**Search over biaxial strain in the (0001) plane for a target effective hole mass in Mo2TeSe2S (P3m1)**

To find the biaxial strain in the (0001) plane at which the effective hole mass of Mo2TeSe2S (P3m1) comes to 1.01 mₑ within 0.01 mₑ, we ran rev-vdW-DF2 calculations in VASP 6.6.1. The possible settings were 0, +0.5, +1 and +1.5 %, and runs were restricted to these.

At +0.5 %, the first calculation gave 0.99 mₑ. Too low. With only one point the direction was unclear, so we ran a second calculation at +1 %, which gave 0.96 mₑ.

Drawing a straight line through the last two results put the target near +0.17 %. The closest setting we could use was 0 %. It gave 1.01 mₑ. The value was within the tolerance, so we stopped after three runs.

Below, the runs described so far are listed in the order they were carried out.

| strain (%) | hole mass (mₑ) |
|---|---|
| 0.5 | 0.99 |
| 1 | 0.96 |
| 0 | 1.01 |